# Computational search for a given band gap in crystals of space group Cm

The search concerns which of 13 crystals of space group Cm has a band gap of 1.38 eV to within 0.06 eV. Candidates are evaluated one by one using PBEsol in CP2K 2026.2. Values of the formation energy from earlier calculations are given below for all candidates.

| candidate | formation energy (eV/atom) |
|---|---|
| AlGa4InN6 | −0.5970 |
| Al3Co2Ag | −0.2037 |
| SiGe3 | 0.0112 |
| Nb2AsP3 | −0.7410 |
| Al2Ga3InAs6 | −0.3078 |
| Sc3AlO6 | −3.4007 |
| Zn2Cd2SeS3 | −0.6822 |
| ScAlN2 | −1.6521 |
| Ga3InO6 | −1.7095 |
| AlGaIn2S5O | −0.8828 |
| Ta3VN4O4 | −1.9543 |
| Ge3Sn | 0.0519 |
| Al8In2As5P5 | −0.4325 |

The choice of candidates is guided by earlier results for crystals of space group Cm, in which those with a higher formation energy mostly show a smaller band gap.

A value of 0.00 eV is obtained for Nb2AsP3, the first candidate. As the result is too low, Ga3InO6 is calculated next, its formation energy of −1.7095 eV/atom being lower. It yields 1.29 eV. The value falls short of the target, so a candidate with a lower formation energy is chosen. For Ta3VN4O4 (−1.9543 eV/atom), 1.37 eV is obtained. With this value, the target of 1.38 eV is reached, and this crystal was taken as the answer after three runs.